# Searching crystals that contain aluminium for a given formation energy

There are 10 crystals that contain aluminium to choose from, and the goal is a formation energy of -1.960 eV/atom within 0.100 eV/atom. Candidates are calculated in turn with MACE-MPA-0 in MACE.

The mean nearest-neighbour distance of each candidate is already known from earlier calculations:

```
candidate	mean nearest-neighbour distance (Å)
LuAl3O6 (R-3)	1.917
CaAl8InCo2 (Cmmm)	2.535
Ti2AlRu (P4/mmm)	2.700
Li4AlGa3O8 (P-3m1)	1.843
VAlAs2Br2 (I-4m2)	2.516
Al2Cd3SnO8 (Cm)	1.998
AlB2Sb2P (P3m1)	2.303
Al2Ga2Sb3P (P-4m2)	2.587
YbGdAl2O6 (P-3m1)	1.945
Al5Co3 (Im-3m)	2.525
```

In earlier results for crystals that contain aluminium, the mean nearest-neighbour distance and the formation energy mostly rise together. A larger mean nearest-neighbour distance therefore points to a higher formation energy, and that guides the choice.

Starting with Ti2AlRu, the calculated formation energy is -0.505 eV/atom. The last result lies above the target. Going to a smaller mean nearest-neighbour distance, the choice is AlB2Sb2P with 2.303 Å, giving 0.223 eV/atom. The value for AlB2Sb2P went away from the target despite its mean nearest-neighbour distance, so that property alone does not settle it. The search goes on from here. To bring the value down, the next candidate has a smaller mean nearest-neighbour distance: LuAl3O6 (1.917 Å). The result is -3.232 eV/atom. A straight line through the last two results puts the target at a mean nearest-neighbour distance of about 2.059 Å. Of the remaining candidates, Al2Cd3SnO8 comes closest with 1.998 Å, and it gives -1.964 eV/atom. This is close enough to -1.960 eV/atom, and the search ends here after four runs.